Locating the pressure that yields a desired minimum direct gap for Mg4HfSiO8 (C2/m)

At which pressure does the minimum direct gap of Mg4HfSiO8 (C2/m) reach 3.658 eV, within 0.009 eV? We answer this with revPBE calculations in SIESTA. All structures had been relaxed with r2SCAN prior to these calculations. The accessible settings are restricted to 0, 4, 8, 12 and 16 GPa.

A first calculation at 0 GPa returns 3.547 eV.

The opening run at the edge of the range produced a value that is too low. With one side excluded, the search continues at 8 GPa, which yields 3.653 eV. The result is close enough to the target of 3.658 eV, so no further runs are needed.